Among 9 crystals of four elements, we search for one with an effective hole mass of 1.01 mₑ within 0.08 mₑ. Candidates are computed one by one using PBE in CP2K 2026.2.

The table below lists the band gap of each candidate, known from earlier calculations.

| candidate | structure | band gap (eV) |
|---|---|---|
| BaSn2PbO6 | P4/nbm | 1.1 |
| V2ZnCdO7 | C2/m | 2.2 |
| LuScTa2O8 | Imm2 | 3.1 |
| Al3GaSb2P2 | P-4m2 | 0.8 |
| ZnCdSeS | Cm | 1.0 |
| CaTi2SnO6 | Amm2 | 1.9 |
| HfSiGe2O8 | Pmmm | 1.3 |
| VBi2SbO8 | I-4 | 2.3 |
| ScAl2In2N5 | R3m | 1.2 |

Among crystals of four elements, a larger band gap has mostly gone with a larger effective hole mass in earlier results. The choice of candidates follows this trend. The first candidate, Al3GaSb2P2, gives an effective hole mass of 0.19 mₑ. Since the value is too low, HfSiGe2O8 is tried next, having a larger band gap of 1.3 eV. It yields 1.90 mₑ. Following a straight line through the last two results points to a band gap of roughly 1.0 eV. The nearest candidate, ZnCdSeS with 1.0 eV, gives 0.29 mₑ. Linear estimation from the latest pair suggests a band gap near 1.1 eV, so BaSn2PbO6 (1.1 eV) is next, yielding 1.00 mₑ. This identifies the crystal sought, which concludes the search.